### Biaxial strain in the (010) plane as a control on the volume per atom of Si6Ge3Sn3N16 (P1)

This search looks for the biaxial strain in the (010) plane that brings the volume per atom of Si6Ge3Sn3N16 (P1) to 12.07 Å³ within 0.02 Å³. All runs use r2SCAN in VASP. The available settings were limited to -2.25, -1.5, -0.75 and 0 %.

The first run, at 0 %, gives 12.28 Å³.

So far the result is too high, and because stretching a crystal usually gives it more volume, the search moves to -1.5 %. There the calculation gives 12.06 Å³.

That result lies close enough to 12.07 Å³, so no further run is needed.